The target is a band gap of 0.567 eV for GaIn3P4 (P-43m), with a tolerance of 0.004 eV. The setting to be varied is the strain along [110] under uniaxial stress. All runs use PBE+D3 in CP2K. Before these calculations, all structures were relaxed with PBE. Calculations are available only at the following settings: -3, -2, -1 and 0 %.

We begin at 0 %. The result is 0.585 eV. The value from the first run is too high. That run used the outermost setting, so nothing lies further in that direction. We therefore turn to -1 %, and obtain 0.564 eV. The result is close enough to 0.567 eV. The search is complete after two runs. If we interpolate between the runs, exactly 0.567 eV corresponds to about -0.86 %.